The aim of this search is to identify, among 11 films with (110) faces that contain silicon, one whose electron affinity equals 4.399 eV to within 0.100 eV. Each candidate was calculated individually with SIESTA 5.4.2 at the PBE level.

The band gap of each candidate, as known from earlier calculations, is listed in the table below.

```
candidate       crystal structure                    film  band gap (eV)
Si(110)                   diamond         7.7 Å, H-capped            1.3
LiSi2N3(110)               Cmc2_1                  13.8 Å            3.7
Cs2SiF6(110)                Fm-3m                   9.4 Å            6.8
NaLiSi4N6(110)                  –  9 Å, Na at the surface            3.3
CoMoSi(110)          half-Heusler                   7.8 Å            0.0
In2Si2O7(110)                C2/m                  10.5 Å            1.9
VNiSi(110)           half-Heusler                   7.8 Å            0.0
SiSn(110)             zinc blende         8.5 Å, H-capped            1.2
HfSiO4(110)              I4_1/amd                   7.0 Å            4.2
SiC(110)              zinc blende         9.3 Å, H-capped            2.0
SiO2(110)                       –  12 Å, O at the surface            3.8
```

Earlier results for films with (110) faces that contain silicon show that those with a larger band gap mostly have a smaller electron affinity, and this trend was used to guide the choice of candidates.

The calculation for SiC(110), the first candidate, gives 3.055 eV.

Being below the target, this result points to a smaller band gap. CoMoSi(110), with 0.0 eV, was therefore calculated next and gives 4.449 eV.

This is the crystal sought, identified after two runs.